### Locating a specified volume per atom among crystals of space group Imm2

Target: a volume per atom of 11.68 Å³, within 0.70 Å³, among 8 crystals of space group Imm2. Each candidate is calculated with r2SCAN in VASP 6.6.1, one after the other.

For all candidates, the mean atomic mass is known beforehand:

| candidate | mean atomic mass (u) |
|---|---|
| RuTe | 114 |
| GaP | 50 |
| ScAl3N4 | 23 |
| Ga3AsP2 | 58 |
| CdTe | 120 |
| CuSb | 93 |
| Al2GaSb3 | 81 |
| MgS | 28 |

Among crystals of space group Imm2, a higher mean atomic mass mostly goes with a larger volume per atom, according to earlier results. This guides the choice of candidates.

The first run, for CdTe, yields a volume per atom of 35.25 Å³. The result lies above the target. Next is ScAl3N4, whose mean atomic mass of 23 u is lower, and the calculation gives 10.66 Å³. The linear estimate from the last two results is a mean atomic mass of about 27 u. The closest remaining candidate is MgS, with 28 u. It gives 22.62 Å³. Result of the search: no match. Over three runs, the computed values together with the search rule have placed the expected mean atomic mass between 23 u and 28 u, and no untried candidate is in that range. The closest value obtained is 10.66 Å³ for ScAl3N4.